This entry tracks a search over share of Sr replaced by Ca for SrO (rock salt). The target is a mean nearest-neighbour distance of 2.361 Å within 0.009 Å, and each run uses LDA in SIESTA 5.4.2. Runs can be done at 0, 25, 50, 75 and 100 % only.

The search starts at 75 %, which gives 2.412 Å. That is too high, and one run does not show which way to move, so a second run goes at 25 %. It gives 2.499 Å. The last step moved away from the target, so the search turns to 100 % on the opposite side, with 2.358 Å. This meets the tolerance. Search finished. By interpolation, the setting for exactly 2.361 Å is about 98.6 %.